Our aim was to identify, among 15 point defects in crystals that contain gallium, a crystal with a change in volume per atom of 3.7 % to within 0.2 %. Each candidate's change in volume per atom was calculated in turn with PBE in SIESTA 5.4.2. The table below lists the distance to the site's neighbours of the candidates, taken from calculations carried out earlier.

```
candidate   crystal structure                                           defect  mean distance to neighbours (Å)
InGaZnO4                  R3m                        N-doped, cell of 28 atoms                            2.010
GaIn2SbAs2               P3m1                                         12.5% Sn                            2.732
GaIn3P4                  Amm2                                         12.5% Se                            2.709
GaIn2As3                I-4m2                                           10% Sn                            2.706
AlGa5P2N4                P3m1                                          8.33% O                            2.138
ScGa2InO6                  R3                                           25% Sn                            2.250
Ga3Sb2As                 P3m1                       Ge-doped, cell of 24 atoms                            2.519
Ga5Bi3P2                 Imm2                                           20% Si                            2.742
Ga3PN2                 P6_3mc                                            25% C                            2.024
AlGaAsN                  P3m1                                            25% C                            1.995
Ga2In3As5               I-4m2                                           20% Te                            2.959
Ga2In5P7                 Imm2                       Pb-doped, cell of 28 atoms                            2.745
GaSb              zinc blende                                           25% Cd                            2.805
GaInSb2                   R3m                                         6.25% Te                            2.966
GaInAsN                  Pmm2  12.5% Si, −2% biaxial strain in the (100) plane                            2.441
```

For point defects in crystals that contain gallium, previous results indicate that the change in volume per atom tends to be larger where the distance to the site's neighbours is larger, and the choice of the next candidate followed this trend.

A first calculation, for GaInAsN with 12.5% Si, yielded a change in volume per atom of -1.4 %. This is too low, so we turned next to a crystal with a larger distance to the site's neighbours, namely Ga2In3As5 with 20% Te, whose distance to the site's neighbours is 2.959 Å. It gave 8.9 %. Following a straight line through the previous two results, we looked for a distance to the site's neighbours near 2.697 Å. The best match left was GaIn2As3 with 10% Sn, with 2.706 Å, and it gave 1.1 %. A straight line through the last two results puts the target at a distance to the site's neighbours of about 2.790 Å. Of the remaining candidates, GaSb with 25% Cd comes nearest with 2.805 Å, and it gave 3.8 %. This is the crystal that was sought, so the search ended here after four runs.